Here we search 9 crystals of space group R3m that contain selenium for one with a density of states near the Fermi level of 0.250 states/eV per atom, accepting a deviation of 0.020 states/eV per atom. The calculations, made one candidate at a time, use PBE in GPAW 26.7.0. For each candidate, the volume per atom is known from earlier calculations and is shown below.

```
candidate  volume per atom (Å³)
CoAuSe2                    21.7
CuSbSe2                    26.9
FeAuSe2                    24.2
CdSnTeSe                   28.0
GaAuSeS                    19.4
InAuTeSe                   32.2
CoPdSeO                    14.5
InAuSeS                    21.4
GaAuSe2                    26.6
```

To choose among the candidates, we can draw on earlier results for crystals of space group R3m that contain selenium. In these, crystals with a larger volume per atom mostly have a lower density of states near the Fermi level.

To begin with, we calculate CoAuSe2 and find a density of states near the Fermi level of 0.852 states/eV per atom. Since the value is too high, the next candidate should have a larger volume per atom. We take InAuTeSe (32.2 Å³) and find 0.237 states/eV per atom. This is the crystal we were looking for, and the search ends here after two runs.